**Which of the crystals that contain silver comes closest to a target density**

Which of these 10 crystals that contain silver has a density of 5.0 g/cm³, give or take 0.4 g/cm³? One candidate at a time, MACE-MPA-0 calculations in MACE answer that. The mean atomic mass is already known for every candidate, as listed below.

```
candidate   structure  mean atomic mass (u)
Sc2CuAgS4         I-4                    49
Co3AgW2          R-3m                   109
La2AgIrSb2        R3m                   137
LiTa2AgO6          R3                    57
MgAg2SiS4         I-4                    50
AlCuAg2         I-4m2                    77
AgIr           P4/mmm                   150
Co4AgPd3         R-3m                    83
Cd2AgCCl       P4/mmm                    76
Ni2Cu3Ag         Amm2                    69
```

The choice is guided by a trend seen in earlier results for crystals that contain silver: a higher mean atomic mass mostly goes with a higher density. I began with Co4AgPd3 and got a density of 10.0 g/cm³. To bring the value down, MgAg2SiS4 is next, as its mean atomic mass is lower (50 u). The result is 3.7 g/cm³. The last two results, joined by a straight line, reach the target at a mean atomic mass of about 57 u. So next is LiTa2AgO6, with 57 u, giving 8.0 g/cm³. So the search ends without a match. Going by the results so far and the rule that guided the search, the crystal we want should have a mean atomic mass between 50 u and 57 u, but none of the untried candidates lies in that window. The closest I got was MgAg2SiS4, at 3.7 g/cm³.